Density screening across crystals of space group P6/mmm

Calculations with PBE in VASP, done one candidate at a time, were used to find which of 10 crystals of space group P6/mmm has a density of 7.35 g/cm³, within 0.20 g/cm³.

Candidates with their known mean atomic mass:

```
candidate   mean atomic mass (u)
ZrFe6Si6                   45.75
Hg2Bi                     203.39
Cd2Bi                     144.60
NaAlPt3                   127.04
LaNi3Sn2                   92.07
CaZn2Pd3                   81.68
CaZrIr6Si4                116.41
HoB2                       62.18
BaAg5                     112.78
Zn2Bi                     113.25
```

Earlier results for crystals of space group P6/mmm show that those with a higher mean atomic mass mostly have a higher density. That guides the choice here.

The calculated density of Hg2Bi, the first candidate, is 12.05 g/cm³.

Above target, so the next candidate has a lower mean atomic mass: BaAg5 at 112.78 u. It gives 8.00 g/cm³.

Linear estimate from the last two points: mean atomic mass about 98.24 u. Nearest candidate left: LaNi3Sn2 at 92.07 u. Result: 8.06 g/cm³.

LaNi3Sn2 goes the wrong way relative to the trend. Mean atomic mass alone does not decide the outcome. Since the value is too high, a lower mean atomic mass is needed. CaZn2Pd3, with 81.68 u, gives 7.44 g/cm³.

That is close enough to 7.35 g/cm³ to be within the tolerance, so this crystal is the one sought.